Locating a crystal with a given formation energy among crystals that contain silicon

Here, 10 crystals that contain silicon are candidates. One of them should have a formation energy of -1.9000 eV/atom, within 0.0600 eV/atom. The candidates are calculated one by one with PBEsol, using VASP. Values of volume per atom from earlier calculations are available for all candidates. They are shown here.

| candidate | structure | volume per atom (Å³) |
|---|---|---|
| IrSi | P2_13 | 13.22 |
| SiCO4 | F-43m | 13.38 |
| Ti3NbSi8 | C222 | 13.94 |
| Ti2Si3Ge | P2/c | 14.22 |
| Li2HgSiTe3S | Cm | 27.00 |
| RuSiO4 | I4_1md | 9.08 |
| SiSn | wurtzite | 26.90 |
| HfPtRuSi2 | I-4m2 | 15.21 |
| LuNbSiGeO8 | I-4m2 | 11.25 |
| TiWSi2 | Pmc2_1 | 14.16 |

For crystals that contain silicon, earlier results indicate that volume per atom and formation energy mostly rise together. The candidates are chosen with this in mind.

For TiWSi2, taken first, a formation energy of -0.4482 eV/atom is found.

The result is too high. A smaller volume per atom is therefore sought. RuSiO4 is chosen (9.08 Å³), and it gives -1.9114 eV/atom.

The crystal sought has therefore been found.